A screen of crystals of space group P4/mmm that contain fluorine by effective electron mass

Which of 8 crystals of space group P4/mmm that contain fluorine has an effective electron mass of 0.590 mₑ, within 0.010 mₑ? This is answered by calculating the effective electron mass of one candidate at a time, with mBJ in VASP. Structural relaxation was done beforehand with PBEsol, and the values here were calculated on those structures. Earlier calculations give the band gap for every candidate, as shown in the following table.

```
candidate  band gap (eV)
CsAgF2              4.13
Al2GaF9             8.91
CsTlF2              4.35
K2ZnCdF6            6.48
Al2InF9             8.33
CsKF2               8.33
InHF2               4.86
CsRbF2              8.22
```

Earlier results for crystals of space group P4/mmm that contain fluorine show that those with a larger band gap mostly have a larger effective electron mass. This guides the choice of candidates.

The search begins with CsKF2, which gives 0.746 mₑ. To bring the result down, the search picks a crystal with a smaller band gap: K2ZnCdF6 (6.48 eV). It gives 0.586 mₑ. This is the crystal that was looked for, found after two runs.